## Screening crystals of the WC type by transverse speed of sound

This search asks which of 14 crystals of the WC type has a transverse speed of sound of 3.38 km/s to within 0.08 km/s. Candidates are calculated one by one with SevenNet-0, using SevenNet 0.13.0. We already know the mean atomic mass of all candidates. It is listed here.

\begin{tabular}{lr}
\hline
candidate & mean atomic mass (u) \\
\hline
HfN & 96.2 \\
MoN & 55.0 \\
CuIr & 127.9 \\
NbN & 53.5 \\
CuRh & 83.2 \\
MoP & 63.5 \\
MoC & 54.0 \\
NiPd & 82.6 \\
WN & 98.9 \\
RhW & 143.4 \\
CoCu & 61.2 \\
CoW & 121.4 \\
NbC & 52.5 \\
CoRh & 80.9 \\
\hline
\end{tabular}

For crystals of the WC type, earlier results suggest that as the mean atomic mass rises, the transverse speed of sound tends to fall. That helps in choosing which candidate to try. The search begins with CuRh. Its calculated transverse speed of sound is 2.33 km/s. The result is below the target. Next is NbC, with a lower mean atomic mass of 52.5 u, which gives 3.90 km/s. A linear estimate from the last two results places the target near a mean atomic mass of 62.7 u. The closest remaining candidate is MoP, with 63.5 u. It gives 3.11 km/s. From the last two results, a linear estimate suggests a mean atomic mass of about 59.7 u. We take CoCu, the nearest remaining crystal at 61.2 u, and get 2.33 km/s. The result for CoCu moved away from the target, against the rule of thumb. So the mean atomic mass is not all that counts. We continue the search. Since the value is too low, we move to NbN, which has a lower mean atomic mass (53.5 u). The result is 4.36 km/s. Linear estimation from the last two results points to a mean atomic mass of about 57.2 u. Next is MoN, closest at 55.0 u, giving 3.40 km/s. The search ends with MoN, which gives 3.40 km/s. This took six runs.